**Strain normal to the plane of LaAlO3 (cubic perovskite) as a function of biaxial strain in the (001) plane**

The strain normal to the plane of LaAlO3 (cubic perovskite) was to be brought to -0.5 %, within 0.1 %, by choice of the biaxial strain in the (001) plane. The runs used PBEsol in Quantum ESPRESSO. The set of settings was fixed in advance at -1.5, -0.75, +0.75 and +1.5 %, so runs could be made at these values only.

The first run, at -1.5 %, gave 1.1 %.

The next setting, -0.75 %, was chosen on the side indicated by the fact that a crystal that is stretched in a plane usually gets thinner across it, as the value so far was too high. It gave 0.6 %.

The last two runs, joined by a straight line, met the target near +0.90 %. The next run used +0.75 %, as near as was available, and gave -0.5 %.

That met the target of -0.5 % within the tolerance, so the search stopped.